### Selecting among films that contain silicon by minimum direct gap

Which of 9 films that contain silicon reaches a minimum direct gap of 0.8 eV, to within 0.1 eV? Candidates are calculated in turn with PBEsol in VASP 6.6.1.

For each candidate, the mean nearest-neighbour distance is known from earlier calculations and appears in the following table.

```
candidate          crystal structure                    film  mean nearest-neighbour distance (Å)
MgSiN2(110)                    I-42d                   8.1 Å                               1.7924
Si7C(11-20)                      R3m                   3.7 Å                               2.1010
ZnSiO3(100)                     C2/m                  11.8 Å                               1.8124
ZnSiN2(11-20)                    R3m                   6.1 Å                               1.7497
Si2Ge2PN3O2(100)                   –  10 Å, P at the surface                               1.7365
SiGeO4(001)                       C2                   6.3 Å                               1.6266
MgSiO3(100)                     Pnma                   7.4 Å                               1.7799
HfSiO4(010)                     Cmmm                  16.3 Å                               1.8481
Ca2Si2As3Br3(010)                 Cm                   8.2 Å                               2.4748
```

The choice is guided by earlier results for films that contain silicon: in these, a larger mean nearest-neighbour distance mostly comes with a smaller minimum direct gap.

Calculation starts with Si2Ge2PN3O2(100), whose minimum direct gap comes out at 1.9 eV. The next candidate, HfSiO4(010), has a larger mean nearest-neighbour distance of 1.8481 Å, chosen because the last result was too high. Its result is 1.4 eV. The value is too high, which points to a larger mean nearest-neighbour distance. The next candidate, Si7C(11-20) at 2.1010 Å, gives 0.7 eV. This crystal meets the target of 0.8 eV, so the search ends after three runs.